The aim is to find, among 15 crystals that contain silicon, a crystal whose bulk modulus is 82 GPa to within 6 GPa. Candidates were calculated one after another using PET-OMAD-S in UPET 0.3.1.

Values of the volume per atom from earlier calculations are available for all candidates and are shown in the table.

```
candidate   structure  volume per atom (Å³)
CaSi2            R-3m                21.867
SiGe3Sn2N8         Pm                13.357
TaSi4C5           R3m                11.095
Pd4Si3Ge           Pm                14.847
PtMo6Si          Pm-3                14.805
HfNb3Si4         Pmm2                16.130
HfSi3Ge2N8         Pm                11.946
Si5Sn            P3m1                22.148
Si14GePb        P-42m                21.121
ZrSi        NiAs type                19.919
Si2GeSn3         Imm2                27.339
La3SiI5           P-1                39.077
Ti3Ta3Si4        Amm2                15.066
NaSiGeN3           Cm                11.412
Si7Ge3Sn4         R3m                24.222
```

In earlier results for crystals that contain silicon, crystals with a larger volume per atom have mostly shown a lower bulk modulus. This observation is used to choose among the candidates. For HfNb3Si4, the first candidate, the calculated bulk modulus is 156 GPa. The value lies above the target. Si5Sn, whose volume per atom is larger at 22.148 Å³, is therefore calculated next and gives 75 GPa. Linear estimate from the last two results: a volume per atom of about 21.628 Å³. The closest remaining candidate is CaSi2, at 21.867 Å³. It gives 62 GPa. Against the rule of thumb, CaSi2 takes the result further from the target. This indicates that the volume per atom does not account for everything, and the search is continued. The next candidate is ZrSi, selected for its smaller volume per atom of 19.919 Å³, since the previous value was too low. Its result is 110 GPa. The last two results define a straight line. It reaches the target at a volume per atom of about 21.055 Å³. Among those left, Si14GePb is closest, at 21.121 Å³, and gives 80 GPa. This crystal meets the target within the tolerance and is the one sought.